# Matching a wanted maximum zone-centre phonon frequency without LO shift within crystals of three elements

The target is a maximum zone-centre phonon frequency without LO shift of 420.9 cm⁻¹, within 20.0 cm⁻¹, and the candidates are 11 crystals of three elements. Calculations with PET-MAD-S 1.6 in UPET are run for one candidate after another.

Earlier calculations provide the volume per atom for every candidate, as shown in the following table.

| candidate | structure | volume per atom (Å³) |
|---|---|---|
| Zn3CdF8 | Pm-3m | 11.0 |
| Al3SbAs2 | Imm2 | 25.0 |
| ZnPb3Se4 | R-3m | 26.5 |
| Ga2CS | R3m | 16.0 |
| Ga3P2N | P3m1 | 17.2 |
| Hg2PBr | R3m | 29.8 |
| MgPb3S4 | R-3m | 24.4 |
| VGaO4 | Cmmm | 9.8 |
| Sc3GaP4 | Cm | 24.6 |
| HfCrFe2 | P4/mmm | 13.0 |
| Sn8Se5S3 | C2/m | 26.4 |

Earlier results for crystals of three elements show that those with a larger volume per atom mostly have a lower maximum zone-centre phonon frequency without LO shift. The next candidate is chosen with this in mind. The first calculation is for ZnPb3Se4. Its maximum zone-centre phonon frequency without LO shift comes out as 170.6 cm⁻¹. The last result falls short of the target, so Ga3P2N is calculated next, with a smaller volume per atom of 17.2 Å³. It gives 590.4 cm⁻¹. The last result exceeds the target, so MgPb3S4 is calculated next, with a larger volume per atom of 24.4 Å³. It gives 301.8 cm⁻¹. The search over three runs did not find the crystal it was looking for. Based on the guiding rule and the values obtained, its volume per atom should lie between 17.2 Å³ and 24.4 Å³. No untried candidate falls in this window. The value closest to the aim was 301.8 cm⁻¹, for MgPb3S4.